Which of the crystals that contain sulfur has the wanted band gap

Which of 15 crystals that contain sulfur has a band gap of 2.76 eV, within 0.10 eV? The band gap is calculated for one candidate at a time, with HSE06@PBE in GPAW. Before these calculations, the structures had been relaxed with PBEsol.

The following table lists the candidates with their mean atomic mass, known beforehand.

```
candidate    structure  mean atomic mass (u)
Li4SeS            R-3m                  23.1
LuSF              R-3m                  75.3
AlAuS3              Cc                  64.0
Ge6Te3Se2S        C2/m                  84.0
PbS           P6_3/mmc                 119.6
BaCaS2            R-3m                  60.4
Au2S             Pn-3m                 142.0
ZnS             P6_422                  48.7
MgS2              C2/m                  29.5
MgS             P6_3mc                  28.2
Mg3CdTe2SeS       Pmm2                  68.9
KSbS2             C2/c                  56.2
Mg4Te3S          Pm-3m                  64.0
La4Se3SO4           Cm                  74.1
SiS2            P6_222                  30.7
```

Earlier results for crystals that contain sulfur show a trend. Those with a higher mean atomic mass mostly have a smaller band gap. We use this to guide the choice.

For KSbS2, the first candidate, the calculated band gap is 2.03 eV. Since the value is too low, we move to a lower mean atomic mass. The candidate is SiS2 (30.7 u), which gives 3.13 eV. A straight line through the last two results puts the target at a mean atomic mass of about 39.3 u. Of the candidates left, ZnS comes nearest, with 48.7 u. It gives 2.83 eV. This matches the target of 2.76 eV. The search stops with this crystal.